For TiVO4 (Pmc2_1), the biaxial strain in the (001) plane was sought at which the density equals 2.67 g/cm³, within 0.01 g/cm³. The answer was obtained from PBE calculations in SIESTA 5.4.2. No runs can be made at settings other than -1, 0, +1 and +2 %.

The search was started at 0 %, where 2.79 g/cm³ was obtained.

So far the value is too high. The next setting, +1 %, was picked on the side indicated by the fact that stretching a crystal usually lowers its density, and it gave 2.73 g/cm³.

A linear estimate from the last two runs puts the target at about +2.0 %, so the nearest setting available, +2 %, was used next. It gave 2.67 g/cm³.

The tolerance is met by this value, so the search was concluded.